For PtSnS4 (P2/m), which biaxial strain in the (001) plane brings the volume per atom to 20.041 Å³, within 0.030 Å³? We calculate it with PBE+D3(BJ), using VASP 6.6.1. Any run has to use one of -2.25, -1.5, -0.75 and 0 %. Settings in between are not available.

We start at -1.5 % and get 19.566 Å³.

So far the result is too low. The physics helps here: stretching a crystal usually gives it more volume. Following that, we run 0 % and obtain 20.033 Å³. That is within the tolerance, so the search stops here.